At which biaxial strain in the (001) plane does the mean nearest-neighbour distance of BP (zinc blende) reach 1.914 Å, within 0.003 Å? We answered this with calculations using LDA in CP2K 2026.2. The available runs are restricted to -3, -1.5, 0, +1.5 and +3 %, and intermediate settings were not computed.

We started at 0 %, which gives 1.944 Å.

The value so far is too high, and since stretching a crystal usually moves its atoms apart, the next run moved to -3 %, which gave 1.914 Å.

This is within the tolerance, which ends the search after two runs.